# Finding the biaxial strain in the (0001) plane that gives Si3Ge (P3m1) a chosen density

For Si3Ge (P3m1), which biaxial strain in the (0001) plane gives a density of 3.13 g/cm³, within 0.01 g/cm³? We answer this with calculations in GPAW 26.7.0, using RPBE. Calculations can be run only at the following settings: -2.4, -1.2, 0, +1.2 and +2.4 %.

The first run, at 0 %, gives 3.00 g/cm³. As things stand the result is too low. We know that stretching a crystal usually lowers its density, and this points towards −1.2 %. That setting gives 3.07 g/cm³. The last two points, joined by a straight line, reach the target at about −2.2 %. The closest available setting, −2.4 %, gives 3.13 g/cm³. Since this is close enough to 3.13 g/cm³, the search ends at this point.